A target formation energy among crystals that contain calcium

Out of 14 crystals that contain calcium, one with a formation energy of −1.013 eV/atom is sought, within 0.100 eV/atom. Each candidate is calculated in turn with PBE in VASP 6.6.1.

For each candidate, the mean nearest-neighbour distance is already known from previous calculations. The table lists these values.

| candidate | structure | mean nearest-neighbour distance (Å) |
|---|---|---|
| CsCaIBr2 | P4/mmm | 3.17 |
| CaLiAlHg | F-43m | 2.99 |
| CaZrIn10Rh2 | Pmmm | 2.89 |
| Ca2TiPbO6 | P4/mmm | 2.13 |
| CaLi5 | P6/mmm | 3.01 |
| CaSc2Sn2 | P4mm | 2.93 |
| Sr7CaZr8O24 | Pm-3m | 2.26 |
| Ca2Sn3Pb3 | P-4m2 | 3.43 |
| CaMg2 | P6_3/mmc | 3.25 |
| CaLi2PbO4 | I-42m | 2.07 |
| Ca2HfSnO6 | Fm-3m | 2.21 |
| CaZrTiPbO6 | F-43m | 2.15 |
| SrCaC2O6 | Pmc2_1 | 1.54 |
| CaMgAsBr | Pmm2 | 2.71 |

Previous results for crystals that contain calcium suggest a link: a larger mean nearest-neighbour distance mostly comes with a higher formation energy. The choice of candidates follows this.

The first calculation, for CaZrIn10Rh2, gives −0.319 eV/atom. Too high. The search moves to a smaller mean nearest-neighbour distance and takes CaMgAsBr (2.71 Å). Its result is −1.061 eV/atom. This crystal is the one that was looked for, and the search ends after two runs.